For Ga3InSe3S (P3m1), the question is which biaxial strain in the (0001) plane brings the effective hole mass to 0.217 mₑ, within 0.006 mₑ. Runs with optB88-vdW in VASP settle it. A word on the structures: they were relaxed with PBE+D3(BJ) before the calculations reported here. For this question the available settings are -2, -1, 0 and +1 %, and the answer must be drawn from among them.

Starting at −2 %, we find 0.290 mₑ. The first run used a setting at one end of the available range, and its value came out too high. Only the settings on one side of it therefore remain, and the next is −1 %, which gives 0.243 mₑ. Drawing a straight line through the last two results, we expect the target at about −0.4 %. The closest setting we can use is 0 %. It gives 0.217 mₑ. At 0 % we obtain 0.217 mₑ, which meets the target of 0.217 mₑ. The search took three runs.

Taken together, the runs just described form the sequence shown in the table below.

```
strain (%)  hole mass (mₑ)
−2                   0.290
−1                   0.243
0                    0.217
```